Goal: a mean nearest-neighbour distance of 2.662 Å for AlAgAu (R3m), within 0.002 Å, by choosing the shear strain between [0001] and [11-20]. Method: PBEsol, run in VASP. Runs are available only at 0, +1.2, +2.4 and +3.6 %.

The starting point is +3.6 %. There the value is 2.631 Å. The first run used an extreme setting. Its value is too low. Only settings on one side remain. The next run uses +2.4 %. It gives 2.641 Å. A straight line through the last two runs reaches the target at about -0.1 %. The nearest available setting is 0 %. It gives 2.662 Å. The result is close enough to 2.662 Å. The search is complete after three runs.

The table lists every run described above, in the order in which it was made.

| strain (%) | mean nearest-neighbour distance (Å) |
|---|---|
| 3.6 | 2.631 |
| 2.4 | 2.641 |
| 0 | 2.662 |